# Matching a desired effective hole mass among crystals of three elements

Among 9 crystals of three elements, the search looks for one whose effective hole mass comes to 0.38 mₑ, give or take 0.02 mₑ, calculating candidates one by one with LDA in SIESTA. The geometry of each crystal came from an earlier relaxation with PBE+D3(BJ), a method other than the one used for the values here.

Previous calculations supply the starting point here, namely the minimum direct gap of each candidate:

| candidate | minimum direct gap (eV) |
|---|---|
| W4Se5S3 (P3m1) | 1.3 |
| MgSn3O4 (P4mm) | 1.8 |
| Al2SeS (P-6m2) | 2.3 |
| MgSnO2 (Imma) | 1.7 |
| Mo4SeS7 (P3m1) | 1.3 |
| MgGeO2 (Amm2) | 1.4 |
| In2SeS (P-6m2) | 0.4 |
| Bi4Te3S3 (Cm) | 0.5 |
| Sn4Se3S5 (P3m1) | 0.9 |

Past results for crystals of three elements suggest that a larger minimum direct gap mostly comes with a larger effective hole mass. The search leans on that tendency when picking candidates. For Mo4SeS7, the first crystal tried, the result is 0.89 mₑ. The value lies above the target. A smaller minimum direct gap is needed, and In2SeS, with 0.4 eV, gives 0.13 mₑ. Following a straight line through the last two points leads to a minimum direct gap of about 0.7 eV. The best match left is Bi4Te3S3, with 0.5 eV, and the calculation returns 0.34 mₑ. Being too low, the result points towards a larger minimum direct gap, so Sn4Se3S5 is tried next. Its minimum direct gap is 0.9 eV, and it yields 0.57 mₑ. After four runs, the search ends without a match. Judging by the results gathered so far and the rule that steered the search, the crystal we are looking for should have its minimum direct gap somewhere between 0.5 eV and 0.9 eV, yet none of the candidates still untried falls in that window. The nearest result came from Bi4Te3S3, at 0.34 mₑ.